Target: band gap of NaCNO (R3m) equal to 8.073 eV, within 0.009 eV. The pressure needed is found from GLLB-SC calculations in GPAW. The crystal structures had been relaxed beforehand with r2SCAN. No settings other than 0, 2, 4 and 8 GPa can be run.

Starting at 0 GPa, a value of 8.244 eV is found. The first run was made at an end of the available range and gave a value that was too high, so only settings on one side remain. 4 GPa was run next and gave 8.143 eV.

By a straight line through the two latest results, the target lies at about 6.8 GPa. The run at 8 GPa, nearest to it, gives 8.073 eV. This meets the target of 8.073 eV within the tolerance. No further runs were made.